Choosing one of the films with (110) faces that contain fluorine by its electron affinity

The question here was which of the 8 films with (110) faces that contain fluorine reaches an electron affinity of 0.84 eV to within 0.10 eV. I used PBE in Quantum ESPRESSO and calculated the candidates one after the other.

For each candidate, the mean nearest-neighbour distance is known from earlier calculations, as shown in the following table.

```
candidate       crystal structure    film  mean nearest-neighbour distance (Å)
CsRbGeF6(110)               F-43m   9.5 Å                               2.1044
CsKF2(110)                 P4/mmm   8.8 Å                               2.7779
RbNaTiF6(110)               F-43m   9.0 Å                               2.0335
Cs2TlFeF6(110)              Fm-3m   6.6 Å                               2.2229
SrCa2F6(110)                 Immm   6.5 Å                               2.3788
LaTaN2F2(110)              Cmc2_1   3.7 Å                               2.0400
CdF2(110)                fluorite   3.9 Å                               2.2550
Rb2KCrF6(110)               Fm-3m  12.7 Å                               2.1818
```

My choice was guided by a trend in earlier results for films with (110) faces that contain fluorine: those with a larger mean nearest-neighbour distance mostly have a smaller electron affinity.

1. The search started with CsRbGeF6(110), whose electron affinity turned out to be 2.33 eV.
2. To bring the result down, I went to SrCa2F6(110), which has a larger mean nearest-neighbour distance (2.3788 Å). Its result was 1.46 eV.
3. Because the result was too high, I looked for a larger mean nearest-neighbour distance and chose CsKF2(110) at 2.7779 Å. I got 0.83 eV.

So this is the crystal I was searching for, and I stopped at this point.